The aim was to find, among 13 crystals that contain indium, a crystal whose bulk modulus is 41 GPa to within 6 GPa. Each candidate was calculated separately using SevenNet-l3i5 in SevenNet. The table below gives the volume per atom of the candidates, taken from earlier calculations.

```
candidate     structure  volume per atom (Å³)
InNi3Sn2         P6/mmm                  17.6
YSc2In2N5          Imm2                  12.9
Ga3InO6              R3                  10.8
In3Sb2P            Pmm2                  33.0
Nb6InSn            Pm-3                  19.0
ZnIn4CdO8         F-43m                  13.9
LiMg2In2Ni3       P-4m2                  15.3
Al10GaInAs12       Amm2                  24.1
Zn2AlInP2S2         R3m                  22.1
YScInN3            I4mm                  13.2
Al3Ga2In2P7       I-4m2                  22.4
Al4InN5            R-3m                   9.3
AlInTe2            R-3m                  29.3
```

Among crystals that contain indium, a larger volume per atom has generally gone together with a lower bulk modulus in earlier results. The selection here is guided accordingly.

For the first candidate, Al4InN5, the bulk modulus comes out as 259 GPa.

Since the result is above the target, I chose a crystal with a larger volume per atom, namely In3Sb2P (33.0 Å³), which gave 43 GPa.

This is the crystal in question, and the search ends after two runs.